This memo covers a search through 11 crystals of space group I-42m for a band gap of 2.15 eV, with a tolerance of 0.10 eV. I run MS2 calculations in GPAW 26.7.0 on one candidate at a time. The crystal structures were relaxed beforehand with r2SCAN.

For each candidate I already have the mean atomic mass:

```
candidate   mean atomic mass (u)
SrAl2PbO6                     44
Na2SrPbS4                     59
MgCu2GeTe4                    92
SrHfAl2O6                     42
Si7C                          26
SrTiAl2O6                     29
SrZrAl2O6                     33
Cu2AgPSe4                     73
ZnCu2GeTe4                    97
ZnAg2PbS4                     77
ZnAg2SnS4                     66
```

Earlier results for crystals of space group I-42m show that those with a higher mean atomic mass mostly have a smaller band gap. This relation guides the choice among the candidates.

The first calculation, for ZnCu2GeTe4, gives a band gap of 0.00 eV.

That is too low, so the next candidate should have a lower mean atomic mass. I chose Na2SrPbS4, whose mean atomic mass is 59 u. It gives 2.13 eV.

That matches the target of 2.15 eV, and the search ends after two runs.